The shear strain between [11-20] and [1-100] at which the minimum direct gap of BN (wurtzite) reaches 8.04 eV, within 0.01 eV, is sought by calculations with PBEsol in FLEUR MaX-R8.1. The calculations were performed on structures relaxed in advance with HSE06. Runs are restricted to 0, +0.75, +1.5 and +2.25 %.

The initial calculation is performed at 0 % and yields 8.25 eV.

The first run was made at one end of the available settings, and its value was too high. Only settings on one side remain, so +0.75 % was run next. It gave 8.24 eV.

Since the target was approached but not reached, the next run is made further on, at +1.5 %, giving 8.16 eV.

The last two runs, joined by a straight line, point to about +2.63 %. The nearest setting that can be used is +2.25 %, where 8.04 eV is found.

The tolerance is met, and the search is concluded after four runs.